For 12 crystals that contain magnesium, the linear thermal expansion coefficient at 300 K is calculated successively with PBEsol in VASP until one is found with a value of 28.0 ×10⁻⁶/K, within 1.0 ×10⁻⁶/K.

Previous calculations have established the formation energy of each candidate, and these values are summarized in the table.

| candidate | structure | formation energy (eV/atom) |
|---|---|---|
| MgTl | CsCl type | -0.09 |
| MgHgTeSe | Pmm2 | -0.57 |
| MgAg | CsCl type | -0.25 |
| Mg4Ag3Au | Im-3m | -0.34 |
| MgTe | rock salt | -0.82 |
| LiMg | CsCl type | -0.07 |
| MgS | wurtzite | -1.42 |
| MgZnCu2 | Heusler | -0.09 |
| MgZn3Se4 | P-43m | -0.79 |
| Mg3CdAg4 | Im-3m | -0.21 |
| MgScB4 | Pmmm | -0.52 |
| Mg2SeS | P4/mmm | -1.36 |

In crystals that contain magnesium, a higher formation energy has usually been associated with a larger linear thermal expansion coefficient at 300 K. This observation, limited to crystals that contain magnesium, guides the order in which candidates are examined. The first candidate is MgAg, and its linear thermal expansion coefficient at 300 K comes out at 20.6 ×10⁻⁶/K. The value lies below the target. The next candidate is therefore LiMg, with a higher formation energy of -0.07 eV/atom, and its calculation yields 29.8 ×10⁻⁶/K. Because this value is above the target, the next calculation concerns Mg3CdAg4, whose formation energy is lower, at -0.21 eV/atom. It returns 20.6 ×10⁻⁶/K. This result is too low, so a crystal with a higher formation energy is taken next: MgTl, whose formation energy is -0.09 eV/atom. It gives 28.6 ×10⁻⁶/K. MgTl meets the target with a value of 28.6 ×10⁻⁶/K. The search required four runs.